**Search across crystals of space group Pm for a given Debye temperature**

Target: a Debye temperature of 535 K, within 10 K, among 12 crystals of space group Pm. Candidates are calculated sequentially with MACE-MPA-0 in MACE.

The mean nearest-neighbour distance of each candidate is known from earlier calculations and is listed below.

| candidate | mean nearest-neighbour distance (Å) |
|---|---|
| CoPd3Si2Ge2 | 2.405 |
| In3SbAsP | 2.660 |
| Si4GePbN8 | 1.785 |
| Ti7IrSi8 | 2.459 |
| CoIr5Si2Ge | 2.366 |
| Pd2PtIrSi2Ge2 | 2.458 |
| Zr2TiWSi4 | 2.523 |
| Al2Ni2CuAg5 | 2.665 |
| Mg6TeSe3S2 | 2.550 |
| ScAl2InCd2O8 | 2.002 |
| Pd3PtSi4 | 2.449 |
| La2LuScO6 | 2.143 |

Earlier results for crystals of space group Pm show that those with a larger mean nearest-neighbour distance mostly have a lower Debye temperature, and this guides the choice of the next candidate.

For the first candidate, Al2Ni2CuAg5, the result is 258 K.

The last result is short of the target, so the search moves to ScAl2InCd2O8, which has a smaller mean nearest-neighbour distance (2.002 Å). It returns 401 K.

Since the value is too low, Si4GePbN8 is tried next because of its smaller mean nearest-neighbour distance of 1.785 Å. Its result is 536 K.

With this result inside the tolerance, the crystal sought has been found.